Problem: find the thickness of a hydrogen-capped film with (11-20) faces for which the minimum direct gap of SnC (wurtzite) is 3.49 eV, within 0.06 eV. Method: calculations with HSE06@PBE, carried out in GPAW 26.7.0. All crystal structures had first been relaxed with PBEsol, and the calculations start from these. Calculations can only be carried out at the following settings: 5.3, 7.1, 8.9 and 10.7 Å.

We start at 8.9 Å. The result is 3.04 eV. The first result falls short of the target. A second point is needed to see the direction, so we calculate at 7.1 Å and get 3.48 eV. The search is therefore complete after two runs, with the result within the tolerance.